We look for the crystal among 11 crystals of three elements whose Young's modulus is 86.8 GPa, within 6.0 GPa, and calculate the Young's modulus of one candidate at a time with SevenNet-l3i5 in SevenNet 0.13.0. For each candidate, earlier calculations already provide the volume per atom. The following table summarises these values.

```
candidate          volume per atom (Å³)
FeCoNi (Pmm2)                      11.1
TiSiO4 (Pmn2_1)                     9.3
Sc3CuO (Pm-3m)                     16.2
TaCo2Ir (P4/mmm)                   13.3
Al8CoNi3 (P4/mmm)                  15.1
Hf3Si3N8 (R3)                      11.7
ScIn5N6 (R3)                       15.8
Ru4SiGe3 (R3)                      14.4
HfV3O8 (Immm)                      10.9
MnCrS2 (P4/mmm)                    16.2
La3ScGe3 (P-6m2)                   28.2
```

For crystals of three elements, earlier results link a larger volume per atom to a lower Young's modulus in most cases, and the search relies on this link. First in line is Hf3Si3N8, with a calculated Young's modulus of 180.2 GPa. Since the value is too high, the search moves to MnCrS2, whose volume per atom is larger at 16.2 Å³. Its result is 90.7 GPa. This crystal is the one the search looks for, so the search ends.